At what biaxial strain in the (0001) plane does the density of AlIn2AsP2 (P3m1) reach 4.22 g/cm³ within 0.02 g/cm³? Runs with SevenNet-0 in SevenNet settle this. Calculations are available only at -3, -1.5, 0, +1.5 and +3 %, so the answer must be chosen from these settings.

The first run, at 0 %, gives 4.29 g/cm³.

Because stretching a crystal usually lowers its density, a value that is too high calls for a move to +3 %. That setting gives 4.13 g/cm³.

The last two points, joined by a straight line, meet the target at roughly +1.3 %. The closest available setting is +1.5 %, with a result of 4.21 g/cm³.

With this result inside the tolerance, the search stops.